Finding the biaxial strain in the (111) plane that gives GaAs (Pa-3) a wanted in-plane stress

We want to find the biaxial strain in the (111) plane at which the in-plane stress of GaAs (Pa-3) reaches -1.975 GPa, within 0.300 GPa. To answer this, we run calculations with MACE-MPA-0+D3(BJ) in MACE. Only the settings -3, -1.5, +1.5 and +3 % are open to us for calculations.

We start at +3 % and obtain 3.159 GPa. So far the result is too high. We know that more stretching needs more tensile stress. This points to -1.5 %, which yields -1.844 GPa. This meets the target of -1.975 GPa within the tolerance, and the search finishes after two runs.